This section looks for the biaxial strain in the (001) plane that gives TiSb2 (I4/mcm) a mean nearest-neighbour distance of 2.910 Å, within 0.001 Å. All runs use PET-OMat-S in UPET. Calculations are available only at 0, +0.5, +1 and +1.5 %.

The search starts at 0 %. The result is 2.904 Å. A result that is too low calls for a change of setting. The change is chosen because stretching a crystal usually moves its atoms apart. +1 % is taken next. It yields 2.917 Å. By a straight line through the last two results, the target lies at about +0.46 %. Of the available settings, +0.5 % is nearest. It yields 2.910 Å. This is within the tolerance. The search ends here.

For reference, the following table gives every run in the order in which it was made.

```
strain (%)  mean nearest-neighbour distance (Å)
0                                         2.904
1                                         2.917
0.5                                       2.910
```